The task is to find which of 12 crystals of space group Fm-3m has a minimum direct gap of 4.688 eV, within 0.100 eV. The minimum direct gap is computed with HSE06 in VASP, one candidate at a time. Keep in mind that the geometries come from an earlier relaxation with PBE.

The table below gives the known mean atomic mass of each candidate.

| candidate | mean atomic mass (u) |
|---|---|
| Cs2PbCl6 | 76.19 |
| K2NiF6 | 27.88 |
| Li2LuInI6 | 106.51 |
| Cs2RbGaF6 | 53.50 |
| ZrSnPb2O6 | 72.03 |
| K2LuAgCl6 | 57.37 |
| Cs2CdFeC6N6 | 36.89 |
| Ba2ZnSO6 | 46.81 |
| Cs2TlBiBr6 | 115.86 |
| Cs2GaAgF6 | 55.74 |
| ScTaPb2O6 | 73.63 |
| Cs2CdFeGe6N6 | 59.62 |

In earlier results for crystals of space group Fm-3m, candidates with a higher mean atomic mass mostly showed a smaller minimum direct gap. That trend guides the selection here.

The calculation for Cs2RbGaF6, our first candidate, returns 8.033 eV. That is above the target, so the next candidate should have a higher mean atomic mass: Li2LuInI6, whose mean atomic mass is 106.51 u. It gives 2.889 eV. The result falls short, so we pick Cs2PbCl6, with a lower mean atomic mass of 76.19 u. Its result is 2.475 eV. Cs2PbCl6 did not follow the rule of thumb and moved the result away from the target. We continue, keeping in mind that mean atomic mass is not the whole story. Since the value is too low, the next choice is Cs2GaAgF6, whose mean atomic mass of 55.74 u is lower. It yields 4.682 eV. That meets the requirement, and this crystal is the one the search was after. The search took four runs.